## Selecting a crystal from crystals that contain gallium by its minimum direct gap

The aim is to find, among 13 crystals that contain gallium, a crystal with a minimum direct gap of 0.93 eV, accepted within 0.05 eV. Each candidate is calculated separately with r2SCAN, using GPAW. The crystal structures used here were relaxed beforehand with PBE+D3(BJ).

The candidates are listed below together with their mean atomic mass, which does not need to be calculated.

| candidate | structure | mean atomic mass (u) |
|---|---|---|
| Ga3InTeSe3 | P3m1 | 86.1 |
| GaSe | P-6m2 | 74.3 |
| GaInTe2 | P-6m2 | 109.9 |
| Ga4SeS3 | P3m1 | 56.8 |
| ScGaS3 | P3m1 | 42.2 |
| GaInSe2 | P-6m2 | 85.6 |
| Ga4TeSe3 | P3m1 | 80.4 |
| Al3Ga5S8 | P3m1 | 42.9 |
| Ga2In2Se3S | P3m1 | 79.8 |
| GaInS2 | P6_3mc | 62.2 |
| Al3Ga5Se8 | P3m1 | 66.3 |
| Ga3InTe4 | P3m1 | 104.3 |
| Ga3InS4 | P3m1 | 56.5 |

For crystals that contain gallium, earlier results indicate that the minimum direct gap is mostly smaller where the mean atomic mass is higher. The search uses this to decide which candidate to try.

The first calculation is for Ga3InS4. Its minimum direct gap comes out as 1.73 eV. Because the value is too high, the search turns to Ga3InTeSe3, which has a higher mean atomic mass (86.1 u). The calculation gives 0.24 eV. The last two results, joined by a straight line, meet the target at a mean atomic mass of about 72.4 u. Of the remaining crystals, GaSe (74.3 u) is closest. It gives 1.29 eV. By a straight line through the two latest results, the target lies near a mean atomic mass of 78.3 u. So next is Ga2In2Se3S, at 79.8 u: 1.01 eV. From the last two points, a straight line predicts a mean atomic mass of roughly 81.4 u. The nearest remaining crystal is Ga4TeSe3, with 80.4 u. It yields 0.89 eV. The search is complete after five runs, because this crystal matches the target within the tolerance.